Among 11 films that contain vanadium, one with a density of states near the Fermi level of 0.75 states/eV per atom, within 0.01 states/eV per atom, is to be found. Candidates are calculated one by one with r2SCAN in VASP.

We start from known values. The mean nearest-neighbour distance of each candidate has been calculated before, and the table shows the results.

| candidate | crystal structure | film | mean nearest-neighbour distance (Å) |
|---|---|---|---|
| NbVC(11-20) | P3m1 | 7.5 Å | 2.02 |
| HfVSi(100) | P4/nmm | 7.2 Å | 2.56 |
| VWSi2Ge2(110) | P4/mmm | 9.1 Å | 2.54 |
| V2In(110) | I4/mmm | 11.2 Å | 2.53 |
| VO2(100) | P4_2/mnm | 11.3 Å | 1.85 |
| V2SiC(11-20) | R-3m | 4.3 Å | 2.06 |
| TiVCN(110) | P4/mmm | 6.2 Å | 2.03 |
| VGe2Sb(11-20) | R3m | 5.5 Å | 2.51 |
| ZrVC2(11-20) | R-3m | 4.7 Å | 2.08 |
| V3S4(0001) | P6_3/m | 6.4 Å | 2.25 |
| VWSi4(010) | Cmmm | 15.6 Å | 2.52 |

Earlier calculations on films that contain vanadium show that the density of states near the Fermi level mostly increases with the mean nearest-neighbour distance. This rule, which we apply only to films that contain vanadium, guides the choice. A calculation for NbVC(11-20) comes first and yields 0.68 states/eV per atom. Since the value is too low, we look for a larger mean nearest-neighbour distance. ZrVC2(11-20), at 2.08 Å, gives 0.47 states/eV per atom. The result for ZrVC2(11-20) moved away from the target, against the rule of thumb. So the mean nearest-neighbour distance is not all that counts, and we continue. We are below the target, so we move to VGe2Sb(11-20), with a larger mean nearest-neighbour distance of 2.51 Å. Its result is 0.48 states/eV per atom. The value falls short, which points to a crystal with a larger mean nearest-neighbour distance. For HfVSi(100) (mean nearest-neighbour distance 2.56 Å) the calculation yields 0.81 states/eV per atom. From a straight line through the last two results we estimate a mean nearest-neighbour distance of 2.55 Å. The nearest candidate left is VWSi2Ge2(110), with 2.54 Å, giving 0.75 states/eV per atom. This crystal meets the requirement, and we stop here after five runs.